## Search over pressure for the lattice parameter a of Co8Si3Ge5 (R3)

Target: a lattice parameter a of 6.4057 Å for Co8Si3Ge5 (R3), to within 0.0050 Å. Variable: pressure. Calculations: PBE, GPAW. Calculations are available only at 0, 3, 6 and 9 GPa.

At 9 GPa, the calculation yields 6.3488 Å. It is known that pressure usually shortens the lattice parameters. As the value so far is too low, the search continued with 6 GPa. The result was 6.3774 Å. A straight line through the last two results puts the target near 3.0 GPa. At 3 GPa, the nearest setting available, the value is 6.4083 Å. This satisfies the tolerance for the target value 6.4057 Å, and the search ends after three runs.